Choosing from films with (110) faces that contain oxygen on the basis of band gap

Which of 9 films with (110) faces that contain oxygen has a band gap of 5.16 eV, within 0.20 eV? The band gap is calculated for one candidate at a time with r2SCAN in the unnamed code. The mean nearest-neighbour distance of each candidate is known from earlier calculations and is listed below.

```
candidate     crystal structure                    film  mean nearest-neighbour distance (Å)
Ti4CO(110)               I4_1md                   4.9 Å                                 2.03
WO2(110)                      –  10 Å, O at the surface                                 1.94
WSnO4(110)               I4_1md                   4.8 Å                                 1.83
ZnCdO2(110)              P4/mmm                   4.5 Å                                 2.14
Bi2SeO6(110)               Ccce                  10.7 Å                                 1.89
NbO(110)                  Pm-3m                  10.9 Å                                 2.07
HfSiO4(110)            I4_1/amd                   9.4 Å                                 1.71
LuVO4(110)             I4_1/amd                  10.0 Å                                 1.79
VO2(110)                 rutile                   6.4 Å                                 1.80
```

Among films with (110) faces that contain oxygen, a larger mean nearest-neighbour distance has mostly gone with a smaller band gap in earlier results, and the choice is guided by this.

For LuVO4(110), the first candidate, the band gap comes out at 3.06 eV. The value lies below the target, so HfSiO4(110), whose mean nearest-neighbour distance of 1.71 Å is smaller, is calculated next, giving 5.07 eV. That result is within the tolerance, and this crystal is therefore the one sought.